The runs below search 12 crystals of space group P-62m that contain germanium for one whose density is 4.869 g/cm³, allowing 0.100 g/cm³ either way. Each run covers one candidate and uses r2SCAN in the unnamed plane-wave code.

The following table shows the mean atomic mass of all candidates, known in advance.

| candidate | mean atomic mass (u) |
|---|---|
| Cu2Ge | 66.57 |
| Ti6Si2Ge | 46.22 |
| TiNbGe | 71.13 |
| Fe6Ge2B | 54.57 |
| ScRhGe | 73.50 |
| ScAgGe | 75.15 |
| Ge | 72.63 |
| Ti3Nb3SiGe2 | 66.18 |
| YAgGe | 89.80 |
| TiVGe | 57.15 |
| Pt2Ge | 154.26 |
| Mo6Si2Ge | 78.28 |

For crystals of space group P-62m that contain germanium, the mean atomic mass and the density have mostly risen together in earlier results. Those with a higher mean atomic mass tend to have a higher density, and this guides the choice.

First, ScAgGe is calculated. Its density is 6.791 g/cm³. That is above the target. The next candidate therefore has a lower mean atomic mass: TiVGe, at 57.15 u, which gives 6.273 g/cm³. To bring the result down, the search picks a crystal with a lower mean atomic mass: Ti6Si2Ge (46.22 u). It gives 4.841 g/cm³. It matches the target of 4.869 g/cm³, so the search ends here.